The search described here concerns the strain along [0001] under uniaxial stress at which the uniaxial stress of Co2NiCu2 (P3m1) attains 3.7 GPa, allowing a deviation of 0.4 GPa. It relies on calculations with PET-OMat-S, run in UPET. For this purpose, computations are limited to the values -1.5, -0.75, +0.75 and +1.5 %.

The starting point is +0.75 %, which gives 1.9 GPa. It is known that more stretching needs more tensile stress. As the value at this stage is too low, the search proceeds to +1.5 %, which gives 3.7 GPa. The run at +1.5 %, giving 3.7 GPa, satisfies the target of 3.7 GPa after two runs.